We seek the share of Al replaced by Ga at which MgAl2O4 (spinel) attains a shear modulus of 93.69 GPa to within 1.00 GPa, determining it through r2SCAN calculations in VASP 6.6.1. Because runs can be performed only at 0, 25, 50, 75 and 100 %, the discussion that follows is confined to these settings.

The opening run is made at 25 % and returns 102.49 GPa. This value is too high, and since a single run cannot show which direction to take, a second run is made at 50 %, giving 96.12 GPa. The last step did not go far enough, so the search advances to 75 %, obtaining 90.69 GPa. The search ended without a suitable setting. The target of 93.69 GPa lies between the results for 50 % and 75 %, which are neighbours among the available settings, but neither falls within the tolerance. The closer of the two is 50 %, with 96.12 GPa, and a straight line between the two results reaches the target at about 61 %.